For Zn3SbP (Pmm2), we want to find the biaxial strain in the (001) plane at which the mean nearest-neighbour distance comes to 2.4721 Å, within 0.0020 Å. We answer this with calculations using PBEsol in VASP. Only the following settings are open to us for calculations: -2.4, -1.2, 0, +1.2 and +2.4 %. Any answer must come from one of these.

As a starting point we choose +2.4 %, and the calculation gives 2.5109 Å. The value so far is too high. We know that stretching a crystal usually moves its atoms apart, so the next setting should lie on the side this points to. We try +1.2 %, which gives 2.5010 Å. The last two runs define a straight line, and that line reaches the target near −2.3 %. The closest setting on offer is −2.4 %. It gives 2.4712 Å. We have reached 2.4721 Å within the tolerance, and the search ends here.